Identifying which of the crystals of space group R3m meets a set volume per atom

This search looked for a crystal among 10 crystals of space group R3m whose volume per atom was 26.556 Å³ to within 0.700 Å³. Each candidate was calculated separately with PBE+D3(BJ) in CP2K.

Values of mean atomic mass, available in advance for all candidates, are listed here.

<table>
<tr><th>candidate</th><th>mean atomic mass (u)</th></tr>
<tr><td>Ga2CO</td><td>41.86</td></tr>
<tr><td>In7As2P5</td><td>79.18</td></tr>
<tr><td>BiSbTe3</td><td>142.71</td></tr>
<tr><td>MgZn4O5</td><td>36.58</td></tr>
<tr><td>GaInAsP</td><td>72.61</td></tr>
<tr><td>Al2SbAs</td><td>62.66</td></tr>
<tr><td>GaInSbP</td><td>84.32</td></tr>
<tr><td>GaInBiP</td><td>106.12</td></tr>
<tr><td>BiSbSe3</td><td>113.53</td></tr>
<tr><td>In5Sb2As2P</td><td>99.84</td></tr>
</table>

Earlier results for crystals of space group R3m showed that those with a higher mean atomic mass mostly had a larger volume per atom. This guided the choice of candidates.

For the first candidate, BiSbSe3, the calculated volume per atom was 27.363 Å³. Being too high, the value called for a crystal with a lower mean atomic mass. GaInBiP, at 106.12 u, was chosen and gave 28.775 Å³. The result for GaInBiP did not follow the rule of thumb and moved away from the target. Mean atomic mass was evidently not all that mattered, and further candidates were calculated. Being too high, the value called for a crystal with a lower mean atomic mass. In5Sb2As2P, at 99.84 u, was chosen and gave 30.757 Å³. Against the rule of thumb, the value for In5Sb2As2P lay further from the target, so mean atomic mass was not all that counted. More candidates followed. To bring the value down toward the target, GaInSbP was taken next for its lower mean atomic mass of 84.32 u. The result was 27.540 Å³. A straight line through the last two results gave about 79.57 u for the mean atomic mass at the target. The candidate left closest to this was In7As2P5, at 79.18 u, and it gave 26.640 Å³. The tolerance was met with this crystal, and the search ended.